Using PBEsol in SIESTA, we searched for the pressure at which ZnNiCu2 (P4/mmm) has a lattice parameter a of 3.517 Å, within 0.002 Å. Only 0, 1.5, 3, 4.5 and 6 GPa are available as settings for the runs.

A first calculation at 3 GPa yields 3.507 Å. The current result is too low. Because pressure usually shortens the lattice parameters, the search moved to 0 GPa, which gave 3.527 Å. A straight line through the last two runs points to about 1.5 GPa. The run at 1.5 GPa, the nearest setting, gives 3.518 Å. This lies within the tolerance, which ends the search after three runs.